**Work function across films with (111) faces**

I used PBE in VASP to find which of 11 films with (111) faces reaches a work function of 4.966 eV. The tolerance was 0.040 eV, and each run covered one candidate.

Earlier calculations give the mean nearest-neighbour distance of each candidate. Here they are:

| candidate | crystal structure | film | mean nearest-neighbour distance (Å) |
|---|---|---|---|
| Ni2Pt3(111) | – | 12 Å, Ni at the surface | 2.62 |
| Co(111) | fcc | 12.2 Å | 2.44 |
| Ag3Pd(111) | Cu3Au type | 7.1 Å | 2.86 |
| Mo(111) | bcc | 7.3 Å | 2.59 |
| Ni3Si(111) | Cu3Au type | 4.0 Å | 2.42 |
| PtSn2(111) | fluorite | 3.8 Å | 2.82 |
| Zn3Ag3Au2(111) | – | 10 Å, Zn at the surface | 2.83 |
| AuBi2(111) | fluorite | 4.1 Å | 3.01 |
| ZnAl3(111) | Cu3Au type | 9.3 Å | 2.81 |
| CoNi(111) | – | 8 Å, Ni at the surface | 2.47 |
| LaBi3(111) | Cu3Au type | 8.7 Å | 3.41 |

I went by a trend seen in earlier results for films with (111) faces. Those with a larger mean nearest-neighbour distance mostly have a smaller work function.

The search began with Mo(111). That gives 4.085 eV.

The value is too low. Next came Ni3Si(111), with a smaller mean nearest-neighbour distance of 2.42 Å. That gives 4.952 eV.

That settles it, after two runs in total.